Target: an effective hole mass of 3.928 mₑ within 0.020 mₑ. Candidates: 9 single layers. Calculations: PBEsol, GPAW 26.7.0, one at a time. The band gap of each candidate is known from earlier calculations:

```
candidate	band gap (eV)
Ge4TeSe3	0.800
In4SeS3	1.866
ZrPtSn2Se4S4	0.570
HgPSe2S	1.458
Zr8TeSe3S12	0.439
As2Se2S	1.507
SbAs3Te3Se3	0.628
Sn3TeSe3S2	0.555
CdSnS2	1.769
```

For single layers, earlier results indicate that band gap and effective hole mass mostly rise together: a larger band gap usually means a larger effective hole mass. The next candidate is picked on this basis.

For As2Se2S, the first candidate, the effective hole mass is 0.380 mₑ. Too low. Next candidate, larger in band gap: In4SeS3 (1.866 eV), with 3.931 mₑ. The result matches the target 3.928 mₑ, so this is the crystal looked for. The search stops after two runs.